# Finding the biaxial strain in the (0001) plane that gives AlGa4As3N2 (R3m) a chosen mean nearest-neighbour distance

Using PBEsol in Quantum ESPRESSO, I searched for the biaxial strain in the (0001) plane at which AlGa4As3N2 (R3m) has a mean nearest-neighbour distance of 2.181 Å, with a tolerance of 0.001 Å. Only a fixed set of settings was available for the calculations, namely -1, 0, +1 and +2 %, so the answer has to be one of these.

Starting at 0 % gives a value of 2.170 Å.

It is known that stretching a crystal usually moves its atoms apart. As the result up to this point was too low, this pointed towards +2 %, which gave 2.181 Å.

This is close enough to 2.181 Å to meet the tolerance, and so the search ended.